At which pressure does the change in volume per atom of SrHfBi2Sb4 (P4/mmm) reach -6.2 %, within 0.2 %? Answered by PBE calculations in CP2K. The settings are limited to 1, 2, 3 and 4 GPa.

Run 1, at 2 GPa, gives -3.4 %. The result is too high. To find the direction, a run at 4 GPa follows: -6.2 %. The target of -6.2 % is met within tolerance, so the search stops here.